Our aim was to find a candidate among 13 crystals that contain potassium with a band gap within 0.1 eV of 0.6 eV. The calculations were done one crystal at a time in FLEUR MaX-R8.1 with LDA. The structures we used were relaxed beforehand with a different method, PBEsol. The table below lists the mean atomic mass of each candidate, which we already know.

| candidate | structure | mean atomic mass (u) |
|---|---|---|
| KLiTe | P4/nmm | 58 |
| K2TaSbO6 | Fm-3m | 48 |
| K3BaSe2Cl | P4/mmm | 64 |
| KDyTe2 | R-3m | 114 |
| KTiCuN2 | P-4m2 | 36 |
| KLaTi2O6 | Pmm2 | 37 |
| KGa2In2 | I4/mmm | 82 |
| K4ClF3 | Pm-3m | 31 |
| KAgBr2 | P4/mmm | 77 |
| KNa3I4 | Pm-3m | 77 |
| KSnF3 | cubic perovskite | 43 |
| KGdTe2 | R-3m | 113 |
| KNa3H4 | Pm-3m | 14 |

Earlier results for crystals that contain potassium show that those with a higher mean atomic mass mostly have a smaller band gap. We used this to guide which candidate to try. The first candidate is KLaTi2O6, and its band gap comes out as 1.8 eV. This is higher than we want, so we went to K3BaSe2Cl, whose mean atomic mass of 64 u is higher. We get 0.9 eV. The result is too high. KAgBr2, with a mean atomic mass of 77 u, is a candidate with a higher mean atomic mass, and it gives 0.8 eV. A linear estimate based on the last two results gives a mean atomic mass of about 103 u. Of the remaining crystals, KGdTe2 is closest at 113 u, and its result is 0.6 eV. So this is the crystal we were looking for.